**Finding a wanted formation energy among crystals that contain hafnium**

In this section I look among 11 crystals that contain hafnium for one whose formation energy is −0.949 eV/atom, to within 0.080 eV/atom. Each candidate was calculated in turn with PBEsol, using VASP 6.6.1.

From earlier calculations, the volume per atom of each candidate is already known. I list these values in the following table.

```
candidate,structure,volume per atom (Å³)
Hf2Nb2RuN5,R3m,10.624
Hf4CN,I-4m2,15.658
BaHfPCl,R3m,24.049
HfSnSe4,Cmmm,26.262
BaHfTiSnO6,F-43m,13.105
LiHf2InO6,R3,12.045
HfTiV2O8,Cm,11.748
HfSi2GeO8,Pmmm,9.508
HfTiSe2S2,C2,27.434
ZrHf4CN4,R3m,11.607
KLaHf2Se6,P4/mmm,27.017
```

To choose among the candidates, I rely on a trend seen in earlier results for crystals that contain hafnium: where the volume per atom is larger, the formation energy is mostly higher as well.

For HfTiV2O8, the first candidate, I obtain −2.877 eV/atom. The result is below the target. Moving to a larger volume per atom, I took HfTiSe2S2, at 27.434 Å³, which gives −0.989 eV/atom. That matches the target of −0.949 eV/atom, and the search among the crystals is complete.